This search concerns MoN (NiAs type). We want the biaxial strain in the (0001) plane at which its density is 9.073 g/cm³, within 0.010 g/cm³. All runs use PBEsol in Quantum ESPRESSO 7.5. The available settings are 0, +0.75, +1.5 and +2.25 %. No other values can be used.

We start at 0 %. The result is 9.359 g/cm³. So far the result is too high. We use a known fact here: stretching a crystal usually lowers its density. This points to +1.5 %, which gives 9.162 g/cm³. A straight line through the last two runs reaches the target at about +2.18 %. The nearest available setting is +2.25 %. It gives 9.067 g/cm³. The result is within the tolerance. The search is done.